# Screening point defects in crystals that contain tin by maximum gap near the Fermi level

We have been working through 11 point defects in crystals that contain tin to find one with a maximum gap near the Fermi level of 1.545 eV, within 0.070 eV, by calculating the maximum gap near the Fermi level of each candidate in turn with PBEsol in the unnamed plane-wave code.

For each of the candidates, the distance to the site's neighbours is available from previous calculations, as shown below.

| candidate | crystal structure | defect | mean distance to neighbours (Å) |
|---|---|---|---|
| CdCu2SnSe4 | I-42m | Ge-doped, cell of 32 atoms | 2.43 |
| ZnSi2SnO7 | C2 | Sb-doped, cell of 33 atoms | 2.00 |
| Ga4SiSnO10 | Amm2 | 10% N | 1.94 |
| Zn4SiSnO8 | F-43m | N-doped, cell of 56 atoms | 1.78 |
| Cu2ZnSnSe4 | I-4 | 25% Cd | 2.62 |
| Si3Ge4Sn | I2_12_12_1 | B-doped, cell of 32 atoms | 2.12 |
| BaSnO3 | cubic perovskite | 4.17% S | 2.31 |
| AlAgSnTe4 | I-4 | Hg-doped, cell of 35 atoms | 2.82 |
| Si2SnO6 | C2 | Al-doped, cell of 36 atoms | 1.75 |
| ZnSnP2 | I-42d | Pd-doped, cell of 32 atoms | 2.32 |
| SnO2 | P4_2/mnm | Ti-doped, cell of 24 atoms | 1.98 |

Among point defects in crystals that contain tin, a larger distance to the site's neighbours has generally gone together with a smaller maximum gap near the Fermi level in earlier results, so the search was steered accordingly. A first calculation, for Hg-doped AlAgSnTe4, yielded a maximum gap near the Fermi level of 0.333 eV. As that fell short of the target, Ge-doped CdCu2SnSe4 followed, a crystal with a smaller distance to the site's neighbours (2.43 Å), and it gave 0.281 eV. The result for Ge-doped CdCu2SnSe4 moved away from the target, contrary to the rule of thumb, so the distance to the site's neighbours is evidently not all that counts. We continued the search from there. With the value below the target, we moved to Ti-doped SnO2, whose distance to the site's neighbours of 1.98 Å is smaller, and found 1.510 eV. With this result the sought crystal had been found, and no further candidates were examined.